I look among 10 films with (11-20) faces for one with an ionisation energy of 4.77 eV, within 0.05 eV. Each candidate is calculated separately with LDA in VASP. Before these calculations, I relaxed the crystal structures with a different method, PBE. Before starting, I list the band gap of the candidates, which earlier calculations have already provided.

| candidate | crystal structure | film | band gap (eV) |
|---|---|---|---|
| GaIn2SbAs2(11-20) | P3m1 | 4.4 Å | 1.211 |
| Cs2RbKI4(11-20) | – | 11 Å, K at the surface | 3.221 |
| Al2CS(11-20) | P3m1 | 6.9 Å | 1.450 |
| MgZnO2(11-20) | P3m1 | 6.6 Å | 2.149 |
| Pb2PF(11-20) | R-3m | 4.2 Å | 1.020 |
| LiGaSe2(11-20) | R3m | 8.1 Å | 1.201 |
| B2PN(11-20) | R3m | 7.3 Å | 0.148 |
| Si3Sn(11-20) | R3m | 4.1 Å, H-capped | 1.936 |
| Si2Ge(11-20) | P3m1 | 7.9 Å, H-capped | 1.153 |
| KCaCO3F(11-20) | P-6m2 | 5.2 Å | 3.897 |

Among films with (11-20) faces, earlier results show that a larger band gap mostly comes with a higher ionisation energy. So I use the band gap to decide which candidate to try.

For MgZnO2(11-20), the first candidate, I get an ionisation energy of 6.16 eV.

Since the value is too high, I move to Pb2PF(11-20), whose band gap is smaller at 1.020 eV. The result is 4.33 eV.

The last two results, joined by a straight line, point to a band gap of about 1.291 eV. I pick GaIn2SbAs2(11-20), the nearest remaining candidate with 1.211 eV, which gives 5.24 eV.

I need a lower value, so I go to a crystal with a smaller band gap. For Si2Ge(11-20), with 1.153 eV, I get 4.79 eV.

So this crystal is the one I wanted, and I stop here.